Target: a minimum direct gap of 3.437 eV (tolerance 0.009 eV) for ZnBeS2 (P-4m2), adjusted through the strain along [100] under uniaxial stress. Method: r2SCAN, GPAW. The calculations used crystal structures that had been relaxed with PBEsol. The computed settings are restricted to -3.6, -2.4, -1.2 and 0 %.

A first run was made at 0 %. It gives 3.612 eV. A value that is too high at the very end of the range leaves only the settings on one side to be tried, and the search accordingly moved to -1.2 %, where the result was 3.572 eV. The target has not yet been reached in this direction. A run further on, at -3.6 %, gives 3.436 eV. With 3.436 eV at -3.6 %, the target of 3.437 eV is reached. The search took three runs. Exactly 3.437 eV is expected at about -3.58 %, as interpolated between the runs.